At which biaxial strain in the (001) plane does the mean nearest-neighbour distance of InAlN2 (Cm) reach 1.9688 Å, within 0.0007 Å? Calculations with PBEsol in the unnamed code answer this. No setting other than -0.75, 0, +0.75 and +1.5 % can be run.

First result: 1.9591 Å, at 0 %.

The current value is too low. Stretching a crystal usually moves its atoms apart, so +1.5 % is the next choice, and it gives 1.9689 Å. The target, 1.9688 Å, is met within tolerance, and the search ends.